This search covers 13 films that contain sulfur. The aim is an ionisation energy of 5.63 eV, within 0.07 eV, calculated with r2SCAN in the unnamed plane-wave code, one crystal after another.

The table lists the mean nearest-neighbour distance of every candidate, taken from earlier calculations.

```
candidate          crystal structure    film  mean nearest-neighbour distance (Å)
Cd3Hg2SeS4(100)                I-4m2   8.3 Å                                2.500
Ag2S3(100)                      Fdd2   6.0 Å                                2.220
Ag2GeTeS2(010)                  Imm2  11.9 Å                                2.369
Zn3Hg2S5(11-20)                  R3m   5.9 Å                                2.332
Be4CdSe2S3(11-20)                R3m   5.4 Å                                2.115
SnSb2Te2S2(10-11)               R-3m   3.5 Å                                2.658
Pb7SeS6(110)                    C2/m   8.3 Å                                2.714
AgGaS2(110)                    I-42d  14.0 Å                                2.319
Ag2S(100)                   P4_32_12   8.9 Å                                2.448
Cd2SeS(110)                    I-42d   6.3 Å                                2.515
CsAg3S2(100)                    C2/m  14.6 Å                                2.650
Zn2BeSe2S(11-20)                P3m1   3.8 Å                                2.199
Zn2SeS(11-20)                   P3m1   9.9 Å                                2.332
```

For films that contain sulfur, earlier results link a larger mean nearest-neighbour distance to a lower ionisation energy in most cases. That guides which candidate comes next.

The calculation for Ag2S3(100), our first pick, gives 5.76 eV.

Since the value is too high, we try AgGaS2(110), which has a larger mean nearest-neighbour distance (2.319 Å). Result: 6.22 eV.

AgGaS2(110) breaks the expected trend and moves the value away from the target. We note that the mean nearest-neighbour distance is not everything and continue. We need a lower value and turn to Ag2S(100), with a larger mean nearest-neighbour distance of 2.448 Å. It returns 5.68 eV.

This is the crystal we want, and the search ends.